The effective electron mass of crystals that contain calcium and the search for a target value

The aim is to find which of 10 crystals that contain calcium has an effective electron mass of 0.73 mₑ, within 0.02 mₑ. The effective electron mass is calculated for one candidate at a time with PBE in SIESTA. Earlier calculations provide the minimum direct gap of each candidate, as listed below.

| candidate | minimum direct gap (eV) |
|---|---|
| CsCaF3 (cubic perovskite) | 6.987 |
| CaZn2CdO4 (Pm) | 1.048 |
| CaZn3O4 (P3m1) | 0.831 |
| SrCaHf2O6 (Pmm2) | 4.024 |
| BaSrCaMgGe2O8 (P3m1) | 3.608 |
| CaRh2O4 (spinel) | 1.369 |
| CaZnO2 (P-4m2) | 2.109 |
| CaZn3O4 (Amm2) | 1.376 |
| CaZnO2 (P-6m2) | 1.212 |
| CaF2 (fluorite) | 7.426 |

Earlier results for crystals that contain calcium show that those with a larger minimum direct gap mostly have a larger effective electron mass. This was used to guide the choice of the next candidate.

For the first candidate, CaRh2O4, the result is 1.00 mₑ. Since the value is too high, the next candidate is CaZn2CdO4, with a smaller minimum direct gap of 1.048 eV. Its result is 0.18 mₑ. The value lies below the target. The next candidate, CaZnO2 (P-6m2), has a larger minimum direct gap of 1.212 eV and gives 0.20 mₑ. We stopped after three runs because no untried candidate has a minimum direct gap between 1.212 eV and 1.369 eV. According to the results and the search rule, this is the range where the wanted crystal should lie. Among the computed crystals, CaRh2O4 was closest, at 1.00 mₑ.